Film height of Ge2BiSbS5 (single layer) versus biaxial strain in its plane: search for a target value

Target: a film height of 12.544 Å for Ge2BiSbS5 (single layer), within 0.010 Å. The biaxial strain in its plane is varied, and each run is calculated with PBEsol in VASP. Only the settings 0, +0.75, +1.5 and +2.25 % are accessible to the calculations.

We start at +0.75 % and obtain 12.635 Å.

The result exceeds the target, but one run cannot show the direction. A second run, at +1.5 %, yields 12.543 Å.

This is within tolerance of the target, 12.544 Å, and the search ends after two runs.

Exactly 12.544 Å corresponds, by interpolation, to about +1.492 %.